We have 12 crystals that contain tantalum and want one with a maximum zone-centre phonon frequency without LO shift of 519.9 cm⁻¹, within 30.0 cm⁻¹. The maximum zone-centre phonon frequency without LO shift is calculated for one candidate at a time, with PBE using Quantum ESPRESSO 7.5. The table below lists the mean nearest-neighbour distance of each candidate, taken from earlier calculations.

| candidate | structure | mean nearest-neighbour distance (Å) |
|---|---|---|
| TaAs | WC type | 2.6328 |
| NaTaO3 | Pnma | 2.0864 |
| TaSi2 | I4/mmm | 2.6868 |
| TaNbRu2 | P4/mmm | 2.7248 |
| YTaO4 | I4_1/amd | 1.9327 |
| TaN | WC type | 2.2359 |
| TaNb | CsCl type | 2.8712 |
| TaAlRu2 | P4/mmm | 2.6714 |
| TaRu | CsCl type | 2.7468 |
| Li2TaNbO6 | Amm2 | 1.9074 |
| NaLiTa2S6 | R3 | 2.3988 |
| TaNb | P4/mmm | 2.7604 |

In earlier results for crystals that contain tantalum, the mean nearest-neighbour distance and the maximum zone-centre phonon frequency without LO shift have mostly moved in opposite directions, so that a larger mean nearest-neighbour distance usually means a lower maximum zone-centre phonon frequency without LO shift. We follow this pattern when choosing the next candidate. For the first candidate, TaNbRu2, the maximum zone-centre phonon frequency without LO shift is 199.3 cm⁻¹. That is too low, so the next candidate should have a smaller mean nearest-neighbour distance: NaLiTa2S6, at 2.3988 Å. It gives 454.6 cm⁻¹. A straight line through the last two results puts the target at a mean nearest-neighbour distance of about 2.3154 Å. Of the remaining candidates, TaN comes nearest, with 2.2359 Å, and gives 532.0 cm⁻¹. This crystal therefore meets the target, and the search stops after three runs.